### Finding the pressure that gives KNO3 (R3m) its desired band gap

The aim here is to find the pressure at which KNO3 (R3m) attains a band gap of 6.9 eV, to within 0.1 eV. The answer comes from calculations with G0W0@PBE, run in VASP 6.6.1. Before these calculations, the structures were relaxed with a different method, PBEsol. Calculations are available only at the following settings: 0, 4, 8 and 16 GPa.

At 0 GPa, the starting point, the calculation returns 7.2 eV. Since the first run already used an extreme setting and its result came out too high, there was no choice about the direction of the next step. That step was 8 GPa, with a result of 6.7 eV. A straight line through the last two runs reaches the target at about 4.8 GPa. The nearest available setting is 4 GPa, which gives 6.9 eV. The search is complete after three runs: at 4 GPa the value is 6.9 eV, within the tolerance.